Here the question is which of 16 films that contain arsenic reaches an ionisation energy of 5.673 eV, within 0.060 eV. The candidates are calculated with PBE in GPAW 26.7.0, one at a time.

Earlier calculations already give the band gap of each candidate, as listed in the table below.

| candidate | crystal structure | film | band gap (eV) |
|---|---|---|---|
| Al2InAs2P(100) | Imm2 | 6.1 Å | 0.45 |
| AlGa2SbAs2(010) | Imm2 | 12.5 Å | 0.66 |
| Al4InAs2P3(010) | Cm | 8.0 Å | 1.33 |
| AlGa2Sb2As(11-20) | P3m1 | 6.5 Å | 0.22 |
| GaInAsP(11-20) | R3m | 4.1 Å | 1.80 |
| AlGa2As3(100) | Imm2 | 4.1 Å | 1.74 |
| Ga4InAs5(100) | Imm2 | 8.3 Å | 1.06 |
| B2SbAs(11-20) | P3m1 | 7.1 Å | 0.76 |
| CaAl2InAs(11-20) | P3m1 | 4.4 Å | 0.57 |
| SrZn2As2(11-20) | P-3m1 | 6.4 Å | 0.54 |
| SbAsTe2S(010) | C2/m | 4.0 Å | 1.39 |
| In5Sb2As3(110) | – | 11 Å, Sb at the surface | 0.35 |
| AlAs(110) | zinc blende | 4.1 Å | 1.94 |
| GaInAs2(010) | Cm | 8.4 Å | 0.94 |
| Ba3Zn2As4(010) | C2/m | 4.5 Å | 0.41 |
| BaGa2As2(010) | P2_1/c | 20.2 Å | 0.63 |

For films that contain arsenic, a larger band gap has mostly gone together with a higher ionisation energy in earlier results. We use this to decide which candidate to try.

For the first candidate, BaGa2As2(010), the ionisation energy is 4.179 eV. That is too low, so the next candidate should have a larger band gap: AlGa2As3(100), at 1.74 eV. It gives 5.375 eV. Below the target: a larger band gap is needed, and AlAs(110), at 1.94 eV, gives 5.633 eV. This crystal therefore meets the target, and the search stops after three runs.